Selection from crystals that contain tellurium by Young's modulus

Among 11 crystals that contain tellurium, a crystal with a Young's modulus of 54.8 GPa, within 2.0 GPa, was sought. The Young's modulus was calculated for one candidate at a time with PET-MAD-S 1.6 in UPET 0.3.1.

Earlier calculations give the following values of the volume per atom for the candidates.

| candidate | structure | volume per atom (Å³) |
|---|---|---|
| Ca2TeSe | P4/mmm | 29.45 |
| Hg3PtTeSe3 | P4/mmm | 23.33 |
| Cd4Te2SeS | P3m1 | 30.95 |
| Cd4Hg2Te3Se3 | P3m1 | 32.18 |
| Mg2CdHg2Te5 | C222 | 34.69 |
| Cu2HgGeTe4 | Ama2 | 29.04 |
| Hg2PbTeSe2 | Immm | 27.70 |
| Al2CuAgTe4 | Ama2 | 29.29 |
| Sc5GeTe4 | I4/m | 24.66 |
| MgZn5Te5S | P3m1 | 27.77 |
| LaTe | wurtzite | 45.83 |

Within crystals that contain tellurium, earlier results link a larger volume per atom to a lower Young's modulus in most cases. The candidates were chosen on this basis.

Starting with Cd4Hg2Te3Se3, the Young's modulus comes out as 34.1 GPa.

The result is too low. The next candidate, Sc5GeTe4, has a smaller volume per atom (24.66 Å³) and gives 87.8 GPa.

The linear estimate from the last two results is a volume per atom of about 29.28 Å³. The closest remaining candidate is Al2CuAgTe4, with 29.29 Å³, and it yields 44.1 GPa.

Connecting the last two results by a straight line gives a volume per atom of about 28.16 Å³ for the target. The next candidate, MgZn5Te5S (27.77 Å³), gives 56.8 GPa.

This crystal is the one sought, and the search ends after four runs.